For MgZnO2 (R-3m), the biaxial strain in the (0001) plane is varied until the volume per atom comes to 9.029 Å³, within 0.009 Å³. The calculations use LDA in VASP. Only the settings -1.5, -1, -0.5 and 0 % are available for runs.

A first calculation at 0 % yields 9.218 Å³. The search moves to -1 %, because the value is too high and stretching a crystal usually gives it more volume. At -1 % the result is 9.094 Å³. From the last two runs, a linear estimate gives roughly -1.52 %. The closest setting that can be used is -1.5 %. It yields 9.032 Å³. That meets the target of 9.029 Å³. Search complete.